# Searching crystals of four elements for a chosen formation energy

To find which of 10 crystals of four elements reached a formation energy of -2.54 eV/atom, within 0.09 eV/atom, candidates were calculated singly with PBEsol in the unnamed plane-wave code.

Earlier calculations had already given the mean nearest-neighbour distance of each candidate, as listed below.

| candidate | mean nearest-neighbour distance (Å) |
|---|---|
| Y2TaNbO8 (C2) | 1.9566 |
| HfPtRuSi2 (I-4m2) | 2.4561 |
| YMn2GeC (Cmcm) | 2.0808 |
| NiCu2Pd3Sn2 (Pmmm) | 2.6833 |
| In2CdSnO6 (P-6m2) | 2.0744 |
| YScIn2N4 (R-3m) | 2.3165 |
| YAlIn2O6 (R3) | 2.0039 |
| AlGaInSb3 (Imm2) | 2.6895 |
| Mg2TiSnO6 (R3) | 1.9722 |
| Cd3Br3ClF2 (Fmm2) | 2.3845 |

For crystals of four elements, earlier results suggested that a larger mean nearest-neighbour distance usually meant a higher formation energy, so the search followed that lead.

The first candidate was Cd3Br3ClF2, with a formation energy of -1.26 eV/atom. Since the value was above the target, In2CdSnO6 was tried next, with a smaller mean nearest-neighbour distance of 2.0744 Å. The result was -1.34 eV/atom. The value was too high, pointing to a smaller mean nearest-neighbour distance. The next candidate, Mg2TiSnO6 with 1.9722 Å, gave -2.57 eV/atom. This crystal met the target, and the search ended there.